Which biaxial strain in the (001) plane yields a Fermi velocity of 6.13 ×10⁵ m/s (within 0.02 ×10⁵ m/s) for TiNbC2 (P4/mmm)? We answer with PBEsol calculations in Quantum ESPRESSO 7.5. Runs are possible at 0, +1.5, +3 and +4.5 %, and at no other setting.

The first run, at +3 %, gives 6.24 ×10⁵ m/s.

This exceeds the target, and one point cannot tell the direction. A second run at +4.5 % gives 6.12 ×10⁵ m/s.

The result meets the target 6.13 ×10⁵ m/s within the tolerance, and we stop here after two runs.

An interpolation between the runs gives about +4.38 % for exactly 6.13 ×10⁵ m/s.